Among 10 crystals of space group Pnma, which reaches a band gap of 2.3 eV to within 0.1 eV? CP2K calculations with PBE+D3, one candidate at a time, will tell. The candidates and their mean nearest-neighbour distances, as obtained in earlier calculations:

```
candidate  mean nearest-neighbour distance (Å)
BiSCl                                   2.7398
Bi2Se3                                  2.8196
In2Se3                                  2.6209
InSeBr                                  2.7106
InBiO3                                  2.2156
Sb2S3                                   2.5720
SbSeBr                                  2.7771
SrCO3                                   1.5650
MgGeO3                                  1.9521
LaSi                                    2.8184
```

Guide for the choice: in earlier results for crystals of space group Pnma, the band gap was mostly smaller where the mean nearest-neighbour distance was larger.

We start with SbSeBr and obtain 1.1 eV. The value falls short of the target, so the next candidate has a smaller mean nearest-neighbour distance. InBiO3, at 2.2156 Å, gives 2.3 eV. Done: InBiO3, with 2.3 eV.